### Tuning the minimum direct gap of RbKAl2Ge2O8 (P3) by biaxial strain in the (0001) plane

At what biaxial strain in the (0001) plane does RbKAl2Ge2O8 (P3) have a minimum direct gap of 5.224 eV, within 0.010 eV? HSE06 runs in VASP are used to find out. All crystals were relaxed with PBE first. Runs are possible only at 0, +1, +2 and +3 %.

Starting at +1 % yields 5.396 eV.

Too high so far. With a single point the direction is unknown, so 0 % is tried next, giving 5.476 eV.

By a linear estimate, the target lies near +3.1 %. The next run uses the nearest setting, +3 %, and returns 5.222 eV.

This lies within the tolerance. Done in three runs.